In this exercise we look for the pressure at which Bi2TeO6 (Cmce) has an onset of strong absorption of 4.31 eV, within 0.01 eV. The calculations are done with r2SCAN (shifted to the HSE06 gap) in VASP 6.6.1. We are restricted to the settings 0, 3, 6 and 9 GPa, and no other runs can be performed.

At 6 GPa, the starting point, the result is 4.24 eV. The result falls short of the target. To learn which way to go, we add a run at 0 GPa, which yields 4.07 eV. From a linear estimate through the last two runs, the target should lie near 8.5 GPa. The closest setting on offer is 9 GPa, which gives 4.32 eV. This is within the tolerance of the target, so the search ends here.